The task is to find a strain along [111] under uniaxial stress for Ge (diamond). At that strain along [111] under uniaxial stress, the phonon-limited electron mobility at 300 K along the stress should be 288.47 cm²/(V s), within 20.00 cm²/(V s). Calculations with PBEsol in Quantum ESPRESSO answer this. The mobility also draws on other calculations: HSE06 bands from VASP, and GGA electron–phonon couplings from Quantum ESPRESSO. The settings at which a calculation may be performed are restricted to -1.6, -0.8, 0, +0.8 and +1.6 %.

Start at +1.6 %. The result is 5498.57 cm²/(V s). The first run used a setting at one end of the range. Its result was too high. Only settings on one side remain. The next run uses +0.8 %. It gives 5006.53 cm²/(V s).

The result came closer to the target. The next run moves further, to 0 %. It yields 3270.62 cm²/(V s). A linear estimate from the last two runs points to about -1.37 %. The run at -1.6 % is the nearest possible. Its value is 289.80 cm²/(V s). The target is 288.47 cm²/(V s), and this is within the tolerance. We stop here.